A crystal among films with (010) faces with the target band gap

The question was which of these 11 films with (010) faces reaches a band gap of 1.277 eV, give or take 0.070 eV. I worked through them one by one with r2SCAN in VASP. Earlier calculations give the mean nearest-neighbour distance for each candidate, as follows:

```
candidate       crystal structure    film  mean nearest-neighbour distance (Å)
AlIn2Sb3(010)                Imm2  13.6 Å                               2.7353
ScAl5N6(010)                 C2/m  13.2 Å                               1.9698
TiMoP2(010)                  Imm2   9.8 Å                               2.4223
YNbO4(010)                   Imm2   9.9 Å                               1.9381
ZrNb2CN2(010)                Immm   6.7 Å                               2.1668
NiPdSi2(010)               Pmn2_1  16.1 Å                               2.3362
HfTa2C3(010)                 Immm   9.0 Å                               2.1679
TaNbP2(010)                    Pc   4.7 Å                               2.4866
AlGaIn4N6(010)                 Cm  15.3 Å                               1.9872
TiGeO4(010)                  Cmmm  13.0 Å                               1.8640
Ge2SiN4(010)               P2_1/m   4.5 Å                               1.7260
```

The choice was guided by earlier results on films with (010) faces: those with a larger mean nearest-neighbour distance mostly have a smaller band gap.

The first candidate was NiPdSi2(010). Its band gap is 0.000 eV.

As the last result was too low, the search moved to a smaller mean nearest-neighbour distance and took AlGaIn4N6(010) (1.9872 Å), giving 0.983 eV.

Joining the last two results with a straight line, I expected the target at a mean nearest-neighbour distance of roughly 1.8828 Å. So I took TiGeO4(010) (1.8640 Å) and got 1.750 eV.

Following a straight line through the last two results, the target lies at a mean nearest-neighbour distance of about 1.9400 Å. The nearest crystal left is YNbO4(010) (1.9381 Å), and its result was 3.869 eV.

The result for YNbO4(010) moved away from the target, against the rule of thumb, so the mean nearest-neighbour distance clearly isn't all that counts. I carried on with the search. Since the value exceeds the target, the next candidate should have a larger mean nearest-neighbour distance. I chose ScAl5N6(010) (1.9698 Å) and obtained 1.309 eV.

So this one fits, and I did not need to look further.